## Worked solution: matching the transverse strain of Si3GeSnC3 (Pmm2) by choice of strain along [100] under uniaxial stress

Problem: at which strain along [100] under uniaxial stress does the transverse strain of Si3GeSnC3 (Pmm2) reach -0.76 %, within 0.07 %? I answer this with PET-MAD-S 1.6 calculations in UPET 0.3.1. The settings available to me are -3, -1.5, +1.5 and +3 %, and nothing in between.

A first run at +1.5 % yields -0.37 %. The result is too high. I know that a crystal that is stretched in one direction usually shrinks across it, so the next setting is +3 %. It gives -0.72 %. I am now within the tolerance of the target and stop after two runs.